The aim was to identify the pressure at which RuP2 (Pnnm) has a lattice parameter c of 2.82 Å, within 0.01 Å. To this end, r2SCAN calculations were carried out with the unnamed code. The available settings are restricted to 0, 4, 8 and 12 GPa.

A first run at 0 GPa gave 2.90 Å.
The value obtained so far was too high. Since pressure usually shortens the lattice parameters, the search moved to 8 GPa, which gave 2.85 Å.
Linear estimation from the last two runs gives approximately 12.8 GPa. The calculation was therefore performed at 12 GPa, the nearest setting available, and gave 2.82 Å.
This result agrees with the target within the tolerance, so that no further runs were required.